The minimum direct gap of NbVO5 (Cm) should come to 2.59 eV, within 0.02 eV. The question is which thickness of a film with (010) faces achieves this. Runs with SCAN in VASP are used to find out. The crystal structures were relaxed beforehand with PBE. Only 3.7, 5.6, 7.5 and 9.3 Å can be used. Other settings are not available for runs.

The search starts at 9.3 Å. The result is 2.14 eV. No setting lies past the one used first. That first value was too low. The search can therefore move in one direction only. It moves to 5.6 Å, which gives 2.43 eV. The last step went the right way. It did not go far enough. The next run is at 3.7 Å. It gives 2.59 eV. The result meets the target of 2.59 eV within the tolerance. The search stops after three runs.